**The lattice parameter b of IrTe2 (C2/m) as a function of share of Te replaced by Se**

The question here: at what share of Te replaced by Se does the lattice parameter b of IrTe2 (C2/m) reach 3.9928 Å, within 0.0100 Å? We answer it with r2SCAN calculations in VASP 6.6.1. Calculations can be done at 0, 16.7, 50, 83.3 and 100 % and at no other settings.

We start at 83.3 % and get 3.8089 Å. This lies below the target. To see which way the value moves, we run at 100 % as well and get 3.7584 Å.

Going by a straight line through the two latest runs, the target sits at about 22 %. We run at 16.7 % and obtain 3.9867 Å. This is within the tolerance, and no further runs are needed.